Calculations with PBEsol in VASP are used to find a pressure for TiTaC2 (P4/mmm). At that setting, the density should equal 10.47 g/cm³ within 0.02 g/cm³. The choice of setting is limited. A run can be made at 0, 5, 10 and 15 GPa only.

We begin at 0 GPa. The result is 10.01 g/cm³.

So far the result is too low. It is known that pressure raises the density. The search therefore moves to 5 GPa. The value there is 10.17 g/cm³.

On a linear estimate, the target lies at about 14.4 GPa. The nearest setting we can use is 15 GPa. There the value is 10.47 g/cm³.

The target of 10.47 g/cm³ is thus met. The search required three runs.